We want to find the biaxial strain in the (010) plane at which Na2SiO3 (Cmc2_1) has a mean nearest-neighbour distance of 1.8236 Å, give or take 0.0010 Å. To find it, we run PET-MAD-S 1.6 calculations in UPET 0.3.1. The available settings are limited to -2.4, -1.2, 0, +1.2 and +2.4 %.

At -1.2 %, the first calculation yields 1.8314 Å. Our current value is too high, and stretching a crystal usually moves its atoms apart. The search therefore moves to -2.4 %, which gives 1.8238 Å. This is close enough to the target, and no further runs are needed.